Using PET-OMAD-S+D3(BJ) in UPET, we searched for the biaxial strain in the (001) plane that brings the in-plane stress of Si5GeC4 (I-4) to 3.1 GPa, with a tolerance of 0.3 GPa. Only the settings -1, -0.5, +0.5 and +1 % were available for runs, and no values between them have been computed.

At -1 %, the first calculation returned -3.5 GPa. Since more stretching needs more tensile stress, and the value found so far was too low, the search shifted to -0.5 %, where the result was -1.7 GPa. A linear estimate from the latest two points places the target at roughly +0.83 %, and the run at the nearest setting, +1 %, returned 3.1 GPa. That is close enough to the target of 3.1 GPa, and no further runs were needed.